### Which strain along [0001] under uniaxial stress gives CaBe2As2 (P-3m1) the wanted transverse strain

At which strain along [0001] under uniaxial stress does the transverse strain of CaBe2As2 (P-3m1) reach -0.191 %, within 0.040 %? We answer this with r2SCAN calculations in VASP. Only the settings -2, -1, +1 and +2 % are available for runs.

Starting at +2 % gives -0.329 %.

It is known that a crystal that is stretched in one direction usually shrinks across it. The value so far is too low, so the next run uses +1 %, with a result of -0.170 %.

The result lies within the tolerance, and the target of -0.191 % is met after two runs.

For exactly -0.191 %, interpolation between the runs gives a setting of about +1.13 %.